The question is at which biaxial strain in the (001) plane the mean nearest-neighbour distance of Ca3La3Sn2 (Pmmm) comes to 3.357 Å, within 0.008 Å. It is settled by PET-MAD-S 1.6 calculations run in UPET. We can run at -4.5, -3, -1.5 and 0 %, nothing in between.

Starting at 0 %: 3.511 Å. Stretching a crystal usually moves its atoms apart. With the current value too high, that points to -3 %, which gives 3.405 Å.

The last two runs give a linear estimate of about -4.4 %. Nearest available: -4.5 %, with 3.353 Å. With 3.353 Å at -4.5 %, the search ends after three runs.